Runs with r2SCAN in VASP 6.6.1 search for the biaxial strain in the (0001) plane that brings the density of HfTiSiC (R3m) to 7.390 g/cm³, within 0.020 g/cm³. At 0, +1.5, +3 and +4.5 % a run is possible, and at no other setting.

A first calculation at 0 % returns 7.729 g/cm³. The value so far is too high. Since stretching a crystal usually lowers its density, the next setting is +1.5 %. It gives 7.614 g/cm³.

The last two results, joined by a straight line, point to about +4.4 %. At +4.5 %, the closest setting, the value is 7.388 g/cm³. Here the search ends, since the result is within the tolerance.